Using VASP 6.6.1 at the PBEsol level, I search for the strain along [100] under uniaxial stress that brings the density of Ti2NbCo9 (Cmmm) to 8.90 g/cm³, with a tolerance of 0.01 g/cm³. For this question I was limited to 0, +1.2, +2.4 and +3.6 %.

The initial run at 0 % gives a value of 8.95 g/cm³. At this point my result was too high. It is known that stretching a crystal usually lowers its density, so the next setting I chose was +2.4 %, and it yielded 8.85 g/cm³. A linear estimate from the last two points gives about +1.2 %. I therefore run at +1.2 %, the nearest available setting, and get 8.90 g/cm³. This matches the target of 8.90 g/cm³ within the tolerance, so I stopped the search after three runs.